### Si3N4 (I-43d): finding the biaxial strain in the (111) plane that gives the wanted mean nearest-neighbour distance

To find the biaxial strain in the (111) plane at which the mean nearest-neighbour distance of Si3N4 (I-43d) comes to 1.7533 Å, give or take 0.0030 Å, I did a series of BLYP runs in SIESTA 5.4.2. I have -3, -1.5, 0, +1.5 and +3 % to choose from when setting up runs, and nothing in between.

The first run, at +1.5 %, gives 1.7830 Å. The result so far is too high. Since stretching a crystal usually moves its atoms apart, I moved to -1.5 %, which gives 1.7553 Å. Done: -1.5 % gives 1.7553 Å, which is within tolerance, after two runs in total.